Searching crystals that contain aluminium for a chosen elastic constant C33

Out of 9 crystals that contain aluminium, which one comes to an elastic constant C33 of 333.38 GPa, within 10.00 GPa? We check the candidates one after another with SevenNet-0 in SevenNet 0.13.0.

The table below collects the mean nearest-neighbour distance of each candidate, taken from earlier calculations.

\begin{tabular}{lrr}
\hline
candidate & structure & mean nearest-neighbour distance (Å) \\
\hline
AlAuSe2 & P6\_3/mmc & 2.48 \\
Hf6AlC7 & R-3m & 2.29 \\
TaAl & P4/mmm & 2.86 \\
AlCo2Ag & P-6m2 & 2.57 \\
AlCuTe2 & P3m1 & 2.58 \\
Al4AgRhRu2 & R-3m & 2.56 \\
MnAlInCu & P4mm & 2.64 \\
Al3Sb2As & P3m1 & 2.57 \\
Al4Sb3As & R3m & 2.60 \\
\hline
\end{tabular}

Previous results give us a rule of thumb for crystals that contain aluminium. When their mean nearest-neighbour distance is larger, their elastic constant C33 is mostly lower, and this guides the choice. Al4AgRhRu2 goes first, and its elastic constant C33 comes out at 240.36 GPa. The value lies below the target. A crystal with a smaller mean nearest-neighbour distance should help, so Hf6AlC7 (2.29 Å) is next, giving 388.92 GPa. A linear estimate from the last two results points to a mean nearest-neighbour distance near 2.39 Å. Of those still untested, AlAuSe2 is closest at 2.48 Å, and it comes out at 254.87 GPa. After three runs, the search comes up empty. Going by the results so far and the rule that guided the search, the crystal we want should have a mean nearest-neighbour distance between 2.29 Å and 2.48 Å, yet none of the remaining candidates falls in that window. The closest result was that of Hf6AlC7, at 388.92 GPa.